To find the biaxial strain in the (10-10) plane that gives PtTe2 (CdI2 type) an in-plane stress of -1.3 GPa (within 0.2 GPa), I ran a series of PBE+D3(BJ) calculations in VASP. Runs can be set up at -2, -1, +1 and +2 %, but not at any setting other than these.

The first run, at -2 %, gives -2.7 GPa.

The value so far is too low. Since more stretching needs more tensile stress, the next setting to try is -1 %, which gives -1.3 GPa. That is within tolerance of the target, so the search stops here.